For Cu6Sn5 (C2/c), the biaxial strain in the (001) plane required for a volume per atom of 17.951 Å³ within 0.060 Å³ is located by successive r2SCAN runs in the unnamed plane-wave code. Calculations are available only at the following settings: -3, -1.5, 0, +1.5 and +3 %.

The first setting, 0 %, yields 17.667 Å³.
It is known that stretching a crystal usually gives it more volume. As the value so far is too low, the search moves to +3 %, which gives 18.302 Å³.
Taking the last two results as linear gives about +1.3 % for the target. The nearest available setting is +1.5 %, with 17.983 Å³.
This agrees with the target within the tolerance. The search ends after three runs.